The aim is to find the biaxial strain in the (001) plane that brings the volume per atom of ZnS (zinc blende) to 18.70 Å³, within 0.04 Å³. This is done by a sequence of calculations with PBEsol in Quantum ESPRESSO 7.5. The settings open to calculation are restricted to -3.6, -2.4, -1.2 and 0 %.

At 0 %, the first run yields 19.15 Å³. Because the current result is too high and stretching a crystal usually gives it more volume, the search proceeds to -2.4 %. The value found there is 18.77 Å³.

The target has been approached but not reached, and the next run is accordingly made further on, at -3.6 %. The result is 18.56 Å³. The target of 18.70 Å³ lies between the results for the neighbouring settings -3.6 % and -2.4 %, but neither result falls within the tolerance. The closest is obtained at -2.4 %, with 18.77 Å³. A linear interpolation between the two results reaches the target at about -2.8 %.